Which biaxial strain in the (0001) plane brings the strain normal to the plane of K3Sb2Cl9 (P321) to -1.102 %, give or take 0.200 %? Runs with r2SCAN in VASP 6.6.1 settle it. The available runs cover -3, -1.5, +1.5 and +3 % and nothing in between.

We start at -1.5 % and obtain 1.064 %.

So far the result is too high, and a crystal that is stretched in a plane usually gets thinner across it. That points the search toward +1.5 %, where the value becomes -0.999 %. This result falls inside the tolerance, and the search stops here.